Which of 13 crystals of three elements has a minimum direct gap of 3.383 eV, within 0.100 eV? To find out, we run LDA calculations in GPAW, one candidate per run. For the structures, we used ones already relaxed with PBE, a separate method from the one used here.

The table gives the mean atomic mass for all the candidates, known beforehand.

```
candidate     structure  mean atomic mass (u)
Na4AgCl5           Immm                  37.7
GaAlN2             P3m1                  31.2
Si2GeN4              Cc                  26.4
LaTaO4            P-4m2                  64.0
TiWO5              Pmm2                  44.5
TiPtSi     half-Heusler                  90.3
Ca3Se2S           P-6m2                  51.7
LaCuO2             R-3m                  58.6
Zn2SnO3          Cmc2_1                  49.6
CdZnS2             P3m1                  60.5
TiZnO3              R-3                  32.2
LuAlO3              R32                  50.0
Sc3InO6              R3                  34.6
```

Here is what guides the choice: among crystals of three elements, a higher mean atomic mass mostly goes with a smaller minimum direct gap, going by earlier results. First up is Ca3Se2S, at 2.534 eV. Below the target. Next is Na4AgCl5, whose mean atomic mass is lower at 37.7 u, giving 2.725 eV. The result lies below the target. The next candidate therefore has a lower mean atomic mass, namely Si2GeN4 at 26.4 u, and gives 3.315 eV. Here we have it: this crystal is the one we wanted.